Task: among 11 films that contain mercury, find one with an electron affinity of 4.201 eV (tolerance 0.030 eV). Method: PBEsol, in GPAW, one candidate per run. All structures were first relaxed with PBE.

Values of band gap from earlier calculations are as follows.

```
candidate,crystal structure,film,band gap (eV)
Zn2Cd2Hg2Te3Se3(010),–,"9 Å, Se at the surface",0.85
HgZnTe2(11-20),P3m1,9.0 Å,1.21
Na2HgO2(110),I4/mmm,9.8 Å,1.81
HgCdTe2(11-20),–,"7 Å, Te at the surface",1.00
Cd3Hg3Te2S4(11-20),–,"7 Å, S at the surface",0.60
CdHgS2(11-20),R3m,10.5 Å,0.94
ZnCdHgSe3(11-20),P3m1,8.6 Å,1.11
ZnCdHgTe3(010),–,"9 Å, Te at the surface",1.09
Cd2Hg2SeS3(11-20),P3m1,6.4 Å,1.58
ZnHg2Se2S(010),Cm,8.5 Å,0.96
Cd3Hg3Te2Se4(11-20),–,"7 Å, Se at the surface",0.77
```

In earlier results for films that contain mercury, the electron affinity is mostly smaller where the band gap is larger. This is used to select among the candidates. First, ZnCdHgTe3(010). Result: 4.041 eV. Below the target, so the choice moves to a smaller band gap. ZnHg2Se2S(010) (0.96 eV) gives 4.678 eV. Since the last result is too high, the next candidate has a larger band gap: HgCdTe2(11-20), at 1.00 eV, giving 4.153 eV. Result: no crystal found. From the results so far and the rule that guided the search, the wanted crystal should have a band gap between 0.96 eV and 1.00 eV. No untried candidate lies in this interval. Closest result: HgCdTe2(11-20), with 4.153 eV.